Target: a volume per atom of 15.180 Å³ for Mo (bcc), to within 0.020 Å³. Variable: strain along [001] under uniaxial stress. Calculations: PBEsol, Quantum ESPRESSO. Calculations are available only at -2.4, -1.2, 0, +1.2 and +2.4 %.

Run 1: 0 %, result 15.279 Å³. It is known that stretching a crystal usually gives it more volume. As the value so far is too high, the search continued with -1.2 %. The result was 15.184 Å³. This satisfies the tolerance for the target value 15.180 Å³, and the search ends after two runs.